Pressure and the lattice parameter a of Au3Ge (Fm-3m)

The target was a lattice parameter a of 6.51 Å, within 0.01 Å, for Au3Ge (Fm-3m), to be reached by choosing the pressure. The calculations were done with r2SCAN in GPAW. Only 0, 5, 10 and 15 GPa were available as settings for the runs.

At 10 GPa, the first result was 6.47 Å. The last value was too low. The next setting, 0 GPa, was taken from the side indicated by the fact that pressure usually shortens the lattice parameters, and the run gave 6.61 Å.

From the last two runs, a linear estimate placed the target near 7.1 GPa. The closest setting that could be used was 5 GPa, where the value was 6.53 Å. Since 5 GPa and 10 GPa are neighbouring settings and their results enclosed 6.51 Å, no further runs were possible. Neither was within the tolerance. The closest value, 6.53 Å, came from 5 GPa, and a straight line between the two results reached the target at about 6.7 GPa.